Which of 11 films with (100) faces has an ionisation energy of 5.50 eV, within a tolerance of 0.20 eV? To answer this, the ionisation energy is computed for each candidate in turn with PBEsol in CP2K 2026.2.

Previous calculations have established the mean nearest-neighbour distance of each candidate, and these values are summarized in the table.

| candidate | crystal structure | film | mean nearest-neighbour distance (Å) |
|---|---|---|---|
| Pb4TeSe2S(100) | C2/m | 7.1 Å | 2.8667 |
| GaIn2SbAs2(100) | Imm2 | 8.8 Å | 2.5663 |
| Sr2TiO4(100) | I4/mmm | 5.8 Å | 2.0886 |
| Pb2SeS(100) | Pmn2_1 | 6.4 Å | 2.7314 |
| LiAlBr4(100) | Cmmm | 8.4 Å | 2.4255 |
| HfO2(100) | P4_2/nmc | 12.4 Å | 2.0291 |
| HfGeO4(100) | Cmmm | 12.9 Å | 1.9179 |
| ZnGeN2(100) | Pna2_1 | 5.4 Å | 1.8187 |
| HfSnO4(100) | Cmmm | 13.5 Å | 2.0282 |
| La2Zn2SbAsO2(100) | – | 8 Å, As at the surface | 2.4079 |
| La2Zn2BiSbO2(100) | – | 8 Å, Bi at the surface | 2.4758 |

Prior results for films with (100) faces suggest that the ionisation energy is mostly lower where the mean nearest-neighbour distance is larger, and the search makes use of this relation. Starting with La2Zn2BiSbO2(100), the calculated ionisation energy amounts to 2.71 eV. Since the value falls short of the target, the search turns to a crystal with a smaller mean nearest-neighbour distance, namely HfGeO4(100) (1.9179 Å). The result is 7.86 eV. A linear estimate based on the last two calculations gives a mean nearest-neighbour distance of approximately 2.1736 Å. The search continues with Sr2TiO4(100), whose mean nearest-neighbour distance of 2.0886 Å is the nearest available, and obtains 3.85 eV. According to a straight line through the two most recent results, the target corresponds to a mean nearest-neighbour distance of about 2.0184 Å. The candidate closest to this value is HfSnO4(100), with 2.0282 Å, and it produces 7.50 eV. Since the value exceeds the target, the search turns to a crystal with a larger mean nearest-neighbour distance, namely HfO2(100) (2.0291 Å). The result is 5.52 eV. The result matches the target of 5.50 eV, so this crystal is the one sought, found after five runs.